# Minimum direct gap of MgZnS2 (Cm) as a function of biaxial strain in the (001) plane

Which biaxial strain in the (001) plane brings the minimum direct gap of MgZnS2 (Cm) to 2.733 eV? We accept results within 0.008 eV. Each run is done with VASP at the PBE level. Runs are only possible at -1.2, 0, +1.2 and +2.4 %.

The search begins at 0 %, with a result of 2.714 eV.

Too low so far. We do not yet know which way to move, so we test +1.2 %. This gives 2.577 eV.

The last step went the wrong way. The next run is on the other side, at −1.2 %. It gives 2.734 eV.

That is close enough to 2.733 eV. We stop after three runs.

Interpolated between the runs, the setting for exactly 2.733 eV is about −1.14 %.